Goal: the biaxial strain in the (100) plane where AuRuGe2 (Pmn2_1)'s mean nearest-neighbour distance comes to 2.4893 Å, within 0.0007 Å. Calculations are done with PBEsol in SIESTA 5.4.2. The available settings are -2, -1, 0, +1 and +2 %, and no others.

The first run is at 0 %. It gives 2.4963 Å.

So far the value is too high. Since stretching a crystal usually moves its atoms apart, we move to −1 %. The result is 2.4926 Å.

The last two runs give a straight line. It reaches the target at about −1.9 %. We run at −2 %, the nearest setting, and get 2.4897 Å.

That is close enough. The search took three runs.